The task: find the biaxial strain in the (001) plane at which Ba4MgZnAs4 (I222) has a band gap of 0.633 eV, give or take 0.004 eV. Each trial is a PBE+D4 calculation run in CP2K. Before these calculations, the crystal structures had been relaxed with PBE. Only the settings -2.25, -1.5, -0.75 and 0 % are open to us, so we work with these.

Run one is at 0 % and yields 0.720 eV. We began at one end of the range and got a value above the target. The search can only continue in one direction now. Trying −1.5 % gives 0.670 eV. The last two runs define a straight line that meets the target at around −2.61 %. At −2.25 %, the closest setting, we get 0.631 eV. This is within the tolerance, so the search ends here.